At which biaxial strain in the (0001) plane does the density of Si5Ge2C3 (R3m) reach 3.98 g/cm³, within 0.01 g/cm³? Calculations with PBEsol in Quantum ESPRESSO 7.5 answer this. We can run the calculation at -1, -0.5, 0, +0.5 and +1 % only.

The first run is at 0 %. It gives 3.96 g/cm³. The current value is too low. Physics tells us that stretching a crystal usually lowers its density. This points to -0.5 %, which gives 3.98 g/cm³. This meets the target 3.98 g/cm³. No further runs are needed.